# Which pressure gives ReWSe3S (P3m1) the wanted lattice parameter c

To find the pressure at which the lattice parameter c of ReWSe3S (P3m1) is 12.160 Å, within 0.020 Å, I ran a series of calculations with PBE+D3(BJ) in VASP. The settings open to us are 0, 1, 2 and 4 GPa, and no other values can be run.

The first setting was 0 GPa, with a result of 12.467 Å. Since the value was too high and pressure usually shortens the lattice parameters, the sensible next step was 2 GPa. It gave 12.297 Å.

A straight line through the last two runs reaches the target at about 3.6 GPa, and the nearest setting available is 4 GPa, which gave 12.146 Å. Since this lies within the tolerance, the search was complete after three runs.